Among 14 crystals that contain tin, a crystal with an elastic constant C13 of 30 GPa, within 3 GPa, was sought. Candidates were calculated one after another with MACE-MPA-0 in MACE 0.3.16. The following table gives the volume per atom of the candidates, as found in earlier calculations.

| candidate | volume per atom (Å³) |
|---|---|
| ZrCo2Sn2 (I4/mmm) | 18.241 |
| BaSnSeO2 (P4/mmm) | 20.573 |
| CdCu2SnO4 (P-3m1) | 14.975 |
| Zr2AuRhSn2 (R3m) | 22.256 |
| YNbNi2Sn2 (R3m) | 19.778 |
| Ge2Sn5Pb3 (R3m) | 35.182 |
| InCuSn2 (P-6m2) | 24.443 |
| Co4GeSn (P-6m2) | 12.709 |
| GeSnS2 (R-3m) | 22.569 |
| Sr3Ru2SnO9 (P4/mmm) | 13.063 |
| Ba3HfSn2O9 (P4/mmm) | 14.716 |
| Ba2TiSnO6 (P4/mmm) | 13.831 |
| SrMnSn2 (I4/mmm) | 28.620 |
| Hf5SnN8 (R-3m) | 13.228 |

For crystals that contain tin, earlier results showed that the elastic constant C13 was mostly lower where the volume per atom was larger. The search made use of this.

Ba2TiSnO6 was calculated first and gave 91 GPa.

A result that high called for a larger volume per atom. The next candidate, InCuSn2, with a volume per atom of 24.443 Å³, gave 41 GPa.

The linear estimate from the last two results pointed to a volume per atom of about 26.778 Å³, and SrMnSn2, whose volume per atom was 28.620 Å³, came closest of the remaining crystals. It gave 28 GPa.

This was the crystal that had been looked for, and the search ended.